**Tuning the density of states near the Fermi level of V (bcc) by share of V replaced by Cr**

To find the share of V replaced by Cr that gives V (bcc) a density of states near the Fermi level of 1.130 states/eV per atom (within 0.080 states/eV per atom), we ran a series of PBEsol calculations in VASP 6.6.1. Only the settings 0, 25, 50 and 75 % can be used here, so any value in between has to be judged from these runs.

Starting at 75 %, we obtain 0.599 states/eV per atom. We began at the edge of the range of settings, and the value fell short. The search can only continue on the remaining side, and the next candidate is 50 %, giving 0.892 states/eV per atom.

A linear estimate from the last two runs puts the target near 30 %. We run at 25 %, the closest available setting, and get 1.268 states/eV per atom. Between the neighbouring settings 25 % and 50 % the result passes through the target of 1.130 states/eV per atom, but neither setting lands inside the tolerance. The best available is 25 %, giving 1.268 states/eV per atom. A straight-line estimate places the crossing near 34 %.

Below is the complete list of runs, kept in the order in which they were done.

| share replaced (%) | DOS within 0.4 eV of the Fermi level (states/eV per atom) |
|---|---|
| 75 | 0.599 |
| 50 | 0.892 |
| 25 | 1.268 |